## Finding the strain along [100] under uniaxial stress at which TiCrCN (P4/mmm) reaches a target maximum atomic spin moment

In this section I look for the strain along [100] under uniaxial stress that brings the maximum atomic spin moment of TiCrCN (P4/mmm) to 1.292 μB, within 0.010 μB, with calculations done in VASP 6.6.1 at the LDA level. Only the settings -3, -2, -1 and 0 % were available for the runs.

At −2 %, the first calculation gives 1.252 μB. Because the value is too low and the direction is not yet known, the next run was made at −1 %, and it gives 1.295 μB. This is close enough to the target of 1.292 μB, so the search ended after two runs.